We want to find the strain along [010] under uniaxial stress at which AlIn2AsP2 (Cm) has a volume per atom of 24.488 Å³, to within 0.020 Å³, using PET-MAD-S 1.6+D3(BJ) calculations in UPET. Calculations are available only at the following settings: -2, -1, 0, +1 and +2 %.

The first run, at 0 %, gives 24.295 Å³. The value so far is too low. Since stretching a crystal usually gives it more volume, the next setting to try is +1 %, which gives 24.394 Å³. A linear estimate from the last two points puts the target near +1.9 %, so we run at +2 %, the closest setting, and obtain 24.495 Å³. This is within the tolerance, so the search ends here after three runs.